## Adjusting the biaxial strain in the (001) plane to reach a set volume per atom in Si2SnC3 (Cm)

At which biaxial strain in the (001) plane does the volume per atom of Si2SnC3 (Cm) come to 12.50 Å³, within 0.03 Å³? This was determined from PBE calculations performed in the unnamed plane-wave code. Runs are available at -1.5, -0.75, 0, +0.75 and +1.5 % and at no other settings.

The first run was performed at 0 % and gave 12.35 Å³.

It is known that stretching a crystal usually gives it more volume. With the current value too low, the search moved to +1.5 %, where the result was 12.67 Å³.

A straight line through the last two points reaches the target at about +0.70 %. The nearest available setting is +0.75 %, which gave 12.51 Å³.

With this value inside the tolerance, the search was concluded.

For reference, the runs described above are summarised below in chronological order.

| strain (%) | volume per atom (Å³) |
|---|---|
| 0 | 12.35 |
| 1.5 | 12.67 |
| 0.75 | 12.51 |